Setting the mean nearest-neighbour distance of Si4PbC5 (R3m) by adjusting the biaxial strain in the (0001) plane

Target: a mean nearest-neighbour distance of 1.9107 Å for Si4PbC5 (R3m), within 0.0007 Å. The biaxial strain in the (0001) plane is varied in PBE runs with the unnamed plane-wave code. Runs are possible only at -3.6, -2.4, -1.2 and 0 %.

The search starts at −2.4 %, which gives 1.9059 Å. Stretching a crystal usually moves its atoms apart. With the current value too low, the next setting is 0 %, which yields 1.9146 Å.

A straight line through the two latest runs hits the target at about −1.1 %. At −1.2 %, the nearest available setting, the result is 1.9104 Å. With this result inside the tolerance, the search is complete.